# Exercise: screening crystals of four elements for a target formation energy

There are 13 candidates, all of them crystals of four elements. We want one with a formation energy of -1.9860 eV/atom, accurate to 0.1000 eV/atom. The calculations use PBE, run in VASP 6.6.1.

The mean atomic mass of each candidate is already known. It is listed below.

```
candidate     structure  mean atomic mass (u)
CaZr2PbO6          Pmm2                    53
Zr6Al8Ni8Ir7      Fm-3m                    89
Ga2Tl2Te3Se        Pma2                   126
AlGa3SbP3          Amm2                    56
MgCo6As3P         P-6m2                    58
CoCuAs2P2            P1                    56
SrCaFe2O4        I4/mmm                    38
NiRuSiSn         Pmn2_1                    77
La2FeMoSn2        P-4m2                   111
NbAlCd2S6            R3                    54
CaNbAsO6           P312                    34
RbLiTa2O6           R3m                    55
InAuH2O4             Pm                    47
```

Earlier results for crystals of four elements show a trend. Those with a higher mean atomic mass mostly have a higher formation energy. We use this to guide the choice.

We start with Ga2Tl2Te3Se. The calculation gives -0.4092 eV/atom.

This is too high. So we choose a crystal with a lower mean atomic mass: NiRuSiSn, with 77 u. It gives -0.3384 eV/atom.

The result for NiRuSiSn moved away from the target. This goes against the rule of thumb. Clearly the mean atomic mass is not all that counts. We continue the search. We are above the target. We therefore move to a lower mean atomic mass. The candidate SrCaFe2O4 has 38 u and gives -1.9567 eV/atom.

The result agrees with the target -1.9860 eV/atom within the tolerance. The search ends with this crystal after three runs.